A band gap of 1.15 eV, within 0.08 eV, is wanted from one of 10 films with (100) faces. Calculations with PBE in Quantum ESPRESSO test the candidates one after another.

Each candidate's mean nearest-neighbour distance, taken from earlier calculations:

```
candidate,crystal structure,film,mean nearest-neighbour distance (Å)
SiO2(100),P4_12_12,10.2 Å,1.5864
Zn5TeS4(100),I-4m2,6.0 Å,2.3431
PdPb2(100),I4/mcm,10.5 Å,2.8755
Fe5Ni(100),Cmmm,8.1 Å,2.4368
SnBi(100),I-4m2,15.5 Å,3.1654
Al2Ru(100),I4/mmm,6.3 Å,2.5463
TaVO5(100),Pmn2_1,7.5 Å,1.7526
MgCd4Te5(100),Imm2,4.7 Å,2.7773
Hf2SiPb(100),Pmn2_1,4.0 Å,2.7698
Cd3TeSeS(100),Imm2,8.9 Å,2.6160
```

Among films with (100) faces, those with a larger mean nearest-neighbour distance mostly have a smaller band gap, according to earlier results. The search follows this. We start with SnBi(100), which gives 0.00 eV. That is too low. So we take a crystal with a smaller mean nearest-neighbour distance: Cd3TeSeS(100), at 2.6160 Å. It gives 1.14 eV. This is the crystal we looked for.